Target: an ionisation energy of 5.987 eV, within 0.100 eV, among 9 sheets that contain aluminium. Candidates are computed one by one using r2SCAN+D3(BJ) in GPAW 26.7.0.

From earlier calculations, the candidates have the following band gaps:

| candidate | form | band gap (eV) |
|---|---|---|
| ScAlCl6 | 2 layers | 4.32 |
| AlGaTe2 | 2 layers | 1.71 |
| AlTe | 2 layers | 2.02 |
| AlClO | 2 layers | 6.87 |
| AlCl3 | 2 layers | 6.05 |
| Al2GaTe3 | 2 layers | 1.89 |
| AlHO2 | 5 layers | 5.28 |
| AlSe | 5 layers | 1.62 |
| Al2SeS | turned 180°, Se over S | 2.13 |

Among sheets that contain aluminium, a larger band gap has mostly gone with a higher ionisation energy in earlier results. The choice follows this.

The search begins with ScAlCl6, at 8.399 eV. Since the value is too high, we pick AlSe with its smaller band gap (1.62 eV) and obtain 5.077 eV. A straight line through the last two results puts the target at a band gap of about 2.36 eV. Closest among those left is Al2SeS (2.13 eV), which gives 6.078 eV. That matches 5.987 eV within tolerance, and this crystal is the one looked for, found after three runs.